Calculations with PET-MAD-S 1.6, carried out in UPET, were used to determine the biaxial strain in the (001) plane at which the in-plane stress of ScAl2InO6 (P2_1/c) equals 1.37 GPa within 0.30 GPa. Results exist for the settings -1, -0.5, +0.5 and +1 % only. Intermediate settings were not computed.

At -1 %, the initial calculation yields -3.03 GPa.

As more stretching needs more tensile stress, and the value obtained so far was too low, the search continued with +0.5 %. The result was 1.45 GPa.

With this result the target of 1.37 GPa is met within the tolerance, and the search ends.

Between the calculated points, the value of 1.37 GPa itself corresponds to approximately +0.473 %.